**AlInO3 (P6_3/mmc): setting the volume per atom by biaxial strain in the (10-10) plane**

The task is to find the biaxial strain in the (10-10) plane at which the volume per atom of AlInO3 (P6_3/mmc) reaches 11.47 Å³, within 0.02 Å³. We answer this with PBE calculations in the unnamed code. Calculations are limited to this set: -1, 0, +1 and +2 %.

The first run, at 0 %, gives 11.24 Å³.

A value that is too low has to be corrected, and because stretching a crystal usually gives it more volume, the correction means going to +1 %. That run gives 11.36 Å³.

A linear estimate from the last two runs points to about +1.9 %. We take +2 %, the closest available setting, and get 11.48 Å³.

At +2 % the value is 11.48 Å³, which is close enough to 11.47 Å³. This took three runs.